We search 13 crystals that contain potassium for one with a volume per atom of 36.87 Å³ (to within 1.00 Å³), calculating candidates one by one with r2SCAN in VASP. The mean atomic mass is already known for each candidate and is listed below.

| candidate | structure | mean atomic mass (u) |
|---|---|---|
| KCl | NiAs type | 37 |
| KRh3 | Cu3Au type | 87 |
| KIr | P6/mmm | 116 |
| KH3F4 | R-3c | 15 |
| KSr2H6 | Fm-3m | 24 |
| KZnF3 | cubic perovskite | 32 |
| KZnI3 | cubic perovskite | 97 |
| KZn | Fd-3m | 52 |
| KI | P6_3/mmc | 83 |
| K2IBr | R-3m | 71 |
| K2ICl | R-3m | 60 |
| KF | zinc blende | 29 |
| K2IF | R-3m | 56 |

Earlier results for crystals that contain potassium show that those with a higher mean atomic mass mostly have a larger volume per atom, which guides our choice among them.

The first candidate is K2IF, with a volume per atom of 29.76 Å³.

Since the value falls short, we try K2IBr, whose mean atomic mass is higher at 71 u. It gives 40.11 Å³.

A linear estimate from the last two points suggests a mean atomic mass near 66 u. Of those left, K2ICl, at 60 u, comes closest and yields 37.37 Å³.

That matches the target of 36.87 Å³, so this is the crystal sought.